Searching crystals of space group Cm that contain nitrogen for a wanted density

We have 15 crystals of space group Cm that contain nitrogen to choose from. We want one with a density of 11.4 g/cm³, give or take 0.3 g/cm³. Each candidate is calculated in turn with PET-OMat-S in UPET 0.3.1.

The table below gives the known mean atomic mass of each candidate.

```
candidate   mean atomic mass (u)
YSc4Al2N7                  30.05
Al2PN                      24.74
Zr5Hf2CN6                  64.94
AlB2PN2                    17.93
Hf5P2CN2                   99.44
Al3B5N8                    15.44
W2PN3                      73.45
AlGa3AsPN2                 46.26
Ga4In2As5N                 74.76
TaCr5N6                    43.75
Y3Ga2InN6                  50.42
Ta3NbN4O4                  62.98
ScGa5N6                    39.80
Sc4Ga3N7                   34.79
AlGa3P2N2                  40.76
```

Earlier results give us a rule of thumb for crystals of space group Cm that contain nitrogen. When the mean atomic mass is higher, the density is mostly higher too. This guides which candidate we try.

First up is Al3B5N8, with a density of 3.3 g/cm³.

This is too low, so we go to a crystal with a higher mean atomic mass. That is Ga4In2As5N, with 74.76 u. Its result is 5.4 g/cm³.

That is too low. So next we pick a crystal with a higher mean atomic mass: Hf5P2CN2, at 99.44 u. It gives 11.4 g/cm³.

So the search ends here, after three runs. This is the crystal we wanted.